# The lattice parameter b of RbBSe3 (P2_1/c) as a function of share of Se replaced by S

At which share of Se replaced by S does the lattice parameter b of RbBSe3 (P2_1/c) come to 12.28 Å, within 0.03 Å? We answer this with calculations using PBEsol in GPAW. Calculations were possible only at 0, 25, 58.3, 83.3 and 100 %.

Our first run is at 58.3 %, and it comes out at 12.08 Å. The result falls short of the target, and one run gives no direction, so the next run is at 25 %. It gives 12.20 Å. Going by a straight line through the last two runs, the target lies at about 3 %. So the next run is at 0 %, the nearest possible setting, which gives 12.27 Å. That is close enough to the target of 12.28 Å, and the search stops after three runs.